Screening crystals that contain aluminium for a chosen value of the bulk modulus

We have 12 crystals that contain aluminium and want one with a bulk modulus of 93.82 GPa, give or take 6.00 GPa. The bulk modulus is obtained from MEAM calculations in LAMMPS, for one candidate after another. For reference, the table below lists the mean nearest-neighbour distance of every candidate, taken from earlier calculations.

| candidate | structure | mean nearest-neighbour distance (Å) |
|---|---|---|
| AlNi | P4/mmm | 2.4916 |
| TiAl2Ni3 | P-3m1 | 2.4735 |
| Al5CoNi4 | P4/mmm | 2.4794 |
| Mg5Al3 | Amm2 | 2.9911 |
| Al7Co2Ni5 | P2/m | 2.4609 |
| AlPt | CsCl type | 2.6315 |
| Al4Co3Ni | Im-3m | 2.4792 |
| AlN | rock salt | 2.0456 |
| Al7Co | P2/m | 2.6991 |
| Al6CoNi2 | P-31m | 2.4937 |
| AlNi | R-3m | 2.5318 |
| Ti3Al2Ni3 | Pm | 2.5199 |

In earlier results for crystals that contain aluminium, candidates with a larger mean nearest-neighbour distance have mostly had a lower bulk modulus, which points the search in a useful direction. The search begins with TiAl2Ni3, which gives 164.06 GPa. That is too high, so next we take a crystal with a larger mean nearest-neighbour distance: Al7Co, whose mean nearest-neighbour distance is 2.6991 Å. It gives 95.23 GPa. This result is within the tolerance of the target value, so the search stops, having needed two runs.